**Matching a target density of states near the Fermi level within crystals that contain tungsten**

Target: a density of states near the Fermi level of 0.886 states/eV per atom, within 0.010 states/eV per atom. Candidates: 12 crystals that contain tungsten. I calculate them one by one with r2SCAN, in VASP. Earlier calculations give the volume per atom of each candidate:

| candidate | volume per atom (Å³) |
|---|---|
| W2Mo (Fmmm) | 15.879 |
| Nb5W3 (Cmm2) | 17.104 |
| RhW (P4/mmm) | 14.554 |
| TaW2Mo (Pmmm) | 16.311 |
| Zr2TiWSi4 (Pm) | 15.925 |
| Nb2W5 (C2/m) | 16.327 |
| ZrAlW2C4 (C2/m) | 10.744 |
| ZrTiW2C4 (C2/m) | 10.928 |
| NbW (P4/nmm) | 16.850 |
| W3Mo (Cmmm) | 15.915 |
| AlW3Mo4 (P2) | 15.658 |
| Ti4WC5 (R-3m) | 10.178 |

I rely on a trend seen in earlier results for crystals that contain tungsten: a larger volume per atom usually means a higher density of states near the Fermi level.

ZrTiW2C4 comes first. It gives 0.298 states/eV per atom. That is below the target. Next is Nb5W3, with a larger volume per atom of 17.104 Å³. Result: 0.882 states/eV per atom. This is the crystal I was looking for.